### Screening films that contain titanium for a chosen ionisation energy

Among 13 films that contain titanium, we are looking for one with an ionisation energy of 4.7 eV, within 0.1 eV. We compute the ionisation energy for one crystal after another, using PBE in CP2K 2026.2.

The table below lists the band gap for each candidate, taken from earlier calculations.

| candidate | crystal structure | film | band gap (eV) |
|---|---|---|---|
| Sr2TiSnO6(100) | I4/m | 8.5 Å | 2.266 |
| ZrTi3O8(100) | Cmmm | 9.9 Å | 1.508 |
| KTiS2(11-20) | R-3m | 3.7 Å | 0.415 |
| Sr2HfTiO6(100) | I4/m | 5.7 Å | 3.493 |
| Ti2O3(100) | Pnma | 3.9 Å | 0.504 |
| ZrHf2TiO8(010) | Cmm2 | 6.8 Å | 3.358 |
| CaTiTeO2(11-20) | P3m1 | 3.7 Å | 1.646 |
| TiSiC2(11-20) | P3m1 | 4.9 Å | 0.383 |
| TiGe2O6(001) | C2 | 17.6 Å | 3.852 |
| ZrTiO4(100) | C2/m | 10.3 Å | 1.971 |
| TiPdSi2(010) | Pmc2_1 | 4.8 Å | 0.244 |
| Ti2N2O(010) | Cc | 5.2 Å | 1.583 |
| SrCaTi2O6(100) | I-42m | 8.2 Å | 2.398 |

To choose the next candidate, we lean on earlier results for films that contain titanium, which show that those with a larger band gap mostly have a higher ionisation energy. Our first choice is ZrHf2TiO8(010), and we get 7.4 eV. The result exceeds the target. The next choice, Ti2O3(100), has a smaller band gap of 0.504 eV and gives 4.7 eV. That matches the target of 4.7 eV, and we can stop after two runs.